There are 13 candidates, all of them films that contain carbon. We want one with an ionisation energy of 5.7 eV, accurate to 0.2 eV. The calculations use HSE06@PBE, run in GPAW. The crystal structures were relaxed beforehand with PBE.

We already know the band gap for every candidate from earlier calculations. They are collected in the following table.

| candidate | crystal structure | film | band gap (eV) |
|---|---|---|---|
| Al2CO(11-20) | P-6m2 | 5.2 Å | 2.628 |
| CaCN2(11-20) | R-3m | 5.6 Å | 3.505 |
| SiSnC2(110) | I-42d | 10.1 Å | 1.221 |
| Si2CN4(100) | Aea2 | 13.8 Å | 5.138 |
| CaPbB4C4(100) | I422 | 8.1 Å | 0.844 |
| Na4ZrCO6(100) | C2 | 4.7 Å | 3.926 |
| PbCO3(001) | Pnma | 8.6 Å | 4.951 |
| KCaCO3F(11-20) | P-6m2 | 7.7 Å | 5.491 |
| GeSiC2(110) | I-42d | 9.5 Å, H-capped | 3.089 |
| SiC(110) | zinc blende | 7.7 Å, H-capped | 3.034 |
| CO2(100) | P4_12_12 | 6.1 Å | 7.201 |
| SrHfCO(11-20) | R3m | 6.9 Å | 1.503 |
| SnCO4(100) | I-4 | 4.8 Å | 3.703 |

Among films that contain carbon, a larger band gap mostly goes with a higher ionisation energy. This is known from earlier results. It helps us choose the next candidate.

The first candidate is Al2CO(11-20). Its ionisation energy comes out as 5.4 eV. That value is too low. A larger band gap should help, so we try SiC(110) (3.034 eV). The result is 5.7 eV. This lies within the tolerance. The search therefore stops at this crystal.